The formation energy of crystals of four elements and a search for a target value

We search 13 crystals of four elements for one with a formation energy of -0.61 eV/atom. A deviation of up to 0.10 eV/atom is accepted. Each candidate is calculated in turn with PBE in SIESTA 5.4.2.

The mean nearest-neighbour distance of every candidate is known from earlier calculations. It is shown below.

```
candidate    structure  mean nearest-neighbour distance (Å)
ScNbPb2O6       P4/mmm                                2.161
Cs2TiAgF6        Fm-3m                                2.294
CuAuSnSb          P3m1                                2.734
Ti3CoPd2Ge3       Amm2                                2.506
Sr2ZrRuO6       P4/mcc                                2.150
CaIn2SbP        P6_3mc                                2.834
AlGaIn2As4        P3m1                                2.567
SrIn2SbP        P6_3mc                                2.870
YBiH2O4             Pm                                1.658
MgZn2SnO4        P-42m                                2.070
AlAgRhRu         F-43m                                2.687
Au4SiPbP4         Amm2                                2.386
ScAl2BSb4         P3m1                                2.575
```

Earlier results for crystals of four elements help here. In them, mean nearest-neighbour distance and formation energy mostly increase together. The choice of candidate follows from this.

The first crystal tried is AlGaIn2As4. The result is -0.31 eV/atom. The value is too high. We therefore choose a crystal with a smaller mean nearest-neighbour distance. That crystal is Ti3CoPd2Ge3, with 2.506 Å. It gives -0.62 eV/atom. This value is close enough to -0.61 eV/atom. The search is complete after two runs.